Among 13 crystals that contain nitrogen, the one with a band gap of 0.372 eV, within 0.090 eV, was sought. The band gap was calculated for one candidate at a time with LDA (VWN) in FLEUR. The geometries were taken from an earlier relaxation with PBEsol.

The mean atomic mass of each candidate is already known and is listed below.

```
candidate          mean atomic mass (u)
Ca3NCl3 (Pm-3m)                   34.37
Zr3Sn3N8 (R-3m)                   52.99
Ti2VCN2 (Immm)                    31.12
ScHf3N (Cmcm)                    118.89
VMoN2 (Pmm2)                      43.73
ScInN2 (Cmmm)                     46.95
ScGaN2 (R-3m)                     35.67
ScAl2N3 (I-4m2)                   23.49
TiNbCN (P3m1)                     41.70
Fe4N (Pm-3m)                      47.48
ZrHf2NbN4 (Cmmm)                  74.64
AlN (zinc blende)                 20.49
Ba2ZnN2 (I4/mmm)                  73.61
```

Earlier results for crystals that contain nitrogen show that those with a higher mean atomic mass mostly have a smaller band gap. This relation was used to guide the choice of candidates.

The first candidate is ScHf3N, whose band gap was calculated as 0.000 eV. As the value fell short of the target, Ba2ZnN2, whose mean atomic mass is lower at 73.61 u, was calculated next and gave 0.414 eV. The search was accordingly concluded, this crystal being the one that was looked for.